The aim was to find the thickness of a film with (100) faces at which the work function of VO2 (P4_2/mnm) reached 5.640 eV within 0.004 eV. This was determined from PBE calculations in SIESTA 5.4.2. The grid of settings comprised 4.6, 6.9, 9.2 and 11.5 Å only.

The initial setting was 11.5 Å, giving 5.666 eV. A value that was too high came from the first run, which used an extreme setting. The remaining settings all lay on one side, so 6.9 Å was taken next, with a result of 5.633 eV. The target lay between the results at 6.9 Å and 11.5 Å, so the next run was made at 9.2 Å, between them. It gave 5.643 eV. The result met the target of 5.640 eV within the tolerance, so no further runs were made.

The following table summarizes every run carried out for this section, in chronological order.

\begin{tabular}{lr}
\hline
thickness (Å) & work function (eV) \\
\hline
11.5 & 5.666 \\
6.9 & 5.633 \\
9.2 & 5.643 \\
\hline
\end{tabular}